Choice of biaxial strain in its plane for a target band gap in PtSe2 (single layer)

We look for the biaxial strain in its plane at which PtSe2 (single layer) has a band gap of 0.982 eV, within 0.020 eV. The runs use PBE in GPAW 26.7.0. Only the following settings are available for calculation: 0, +1.2, +2.4 and +4.8 %.

At 0 %, the first run yields 1.352 eV. The first run lies at a limit of the range, and its result is too high. Only one direction is left. The run at +1.2 % gives 1.289 eV. Not yet far enough. Continuing to +2.4 % yields 1.185 eV. A line through the last two points meets the target at about +4.7 %. The run at +4.8 %, the nearest setting, yields 0.983 eV. This meets the target 0.982 eV within the tolerance. The search ends, having taken four runs.